The biaxial strain in the (0001) plane required for a chosen mean nearest-neighbour distance in LuMnIn2Ni4 (R-3m)

In this exercise, the biaxial strain in the (0001) plane is varied until the mean nearest-neighbour distance of LuMnIn2Ni4 (R-3m) equals 2.601 Å within 0.001 Å. The values are calculated with PBE using VASP. Calculations are available only at the following settings: -0.8, 0, +0.8 and +1.6 %.

A first calculation at +1.6 % gives a value of 2.595 Å. The first run was placed at one end of the range of settings, and its result came out too low. Only settings on one side are left to try, so the search moves to 0 %, which gives 2.606 Å.

Drawing a straight line through the two most recent points, we expect the target at roughly +0.73 %. The closest setting we can use is +0.8 %. It gives 2.601 Å. This agrees with the target within the tolerance, and the search concludes.

The table that follows records each of the preceding runs, listed in the order in which they were carried out.

| strain (%) | mean nearest-neighbour distance (Å) |
|---|---|
| 1.6 | 2.595 |
| 0 | 2.606 |
| 0.8 | 2.601 |